# Worked exercise: searching crystals that contain aluminium for a given Young's modulus

The task is to find, among 13 crystals that contain aluminium, a crystal with a Young's modulus of 86 GPa, within 10 GPa. The Young's modulus is computed for one candidate after another, using PBE in Quantum ESPRESSO.

For each candidate, the formation energy is known from earlier work. We list them here.

```
candidate,formation energy (eV/atom)
Al3Rh (Cu3Au type),-0.493
AlRh (CsCl type),-1.076
Al3As2P (I-4m2),-0.530
GaAl3N4 (P-43m),-1.136
Al2O3 (R-3c),-2.973
ScZnAlPd (F-43m),-0.662
Y2ScAlN4 (R3m),-1.486
Al2AsP (P-4m2),-0.555
Al2NiRu (P4/mmm),-0.691
AlAs (rock salt),-0.208
AlGaInP3 (P3m1),-0.398
Al3BAs4 (P-43m),-0.238
Sc2AlN3 (I4/mmm),-1.573
```

Earlier results give us a guide for crystals that contain aluminium. In them, the formation energy and the Young's modulus mostly move in opposite directions. So a higher formation energy points to a lower Young's modulus.

The first candidate is GaAl3N4. Its Young's modulus comes out as 287 GPa.

We are above the target. We therefore move to a higher formation energy. The candidate AlAs has -0.208 eV/atom and gives 85 GPa.

This lies within the tolerance. The search therefore stops at this crystal.